The task is to find the biaxial strain in the (001) plane that brings the volume per atom of WMoO6 (P2_1/m) to 13.852 Å³, within 0.010 Å³. Each run uses PBEsol in VASP. Runs are possible at -1.5, -1, -0.5 and 0 % only.

The first run, at 0 %, gives 13.937 Å³.

So far the result is too high, and stretching a crystal usually gives it more volume. The next run therefore uses −0.5 % and yields 13.854 Å³.

The value falls within the tolerance of the target, which ends the search.